Which of 9 crystals of space group Pmm2 that contain sulfur has a band gap of 1.61 eV, to within 0.06 eV? Calculations with r2SCAN in VASP, one candidate at a time, answer this. Earlier calculations provide the formation energy for every candidate, shown here.

```
candidate     formation energy (eV/atom)
Cd2Ge2Te2SeS                       −0.31
Zn2Cd2TeSe2S                       −0.72
AlCuSeS                            −0.85
Cu3SbS4                            −0.24
GaCuSeS                            −0.63
MnCd3S4                            −0.87
TlCuSeS                            −0.30
InCuSeS                            −0.60
KInTeS                             −0.87
```

Among crystals of space group Pmm2 that contain sulfur, a higher formation energy has mostly gone with a smaller band gap in earlier results. We use this to choose the next candidate.

We start with Zn2Cd2TeSe2S, which gives 1.11 eV. The value falls short of the target, which points to a lower formation energy. The next candidate is MnCd3S4, with −0.87 eV/atom, giving 1.58 eV. This is the crystal we were looking for, so the search ends here.